**Search for the pressure that sets the elastic constant C11 of Mg3Sb2 (P-3m1)**

Using PBEsol in VASP, runs at several settings of the pressure are made until the elastic constant C11 of Mg3Sb2 (P-3m1) lies within 0.60 GPa of 81.97 GPa. Calculations are available only at 0, 1, 2 and 3 GPa.

The search begins at 0 GPa, with a result of 76.57 GPa. The first run sat at the limit of the available settings and fell short of the target. The next run, with 2 GPa, gives 86.68 GPa.

Drawing a straight line through the last two results gives about 1.1 GPa for the target. We use 1 GPa, the nearest available setting, and obtain 81.82 GPa. The target value 81.97 GPa is reached within the tolerance, which ends the search.